We look for the biaxial strain in the (001) plane at which RuO4 (C2/c) has a strain normal to the plane of -0.451 %, within 0.090 %. All runs use HSE06+D3 in VASP 6.6.1. The available settings are limited to -2, -1, +1 and +2 %.

The first result, at +2 %, is -0.929 %.

The value so far is too low. Since a crystal that is stretched in a plane usually gets thinner across it, the next run used +1 %, which gave -0.492 %. This is close enough to the target, and the search ends after two runs.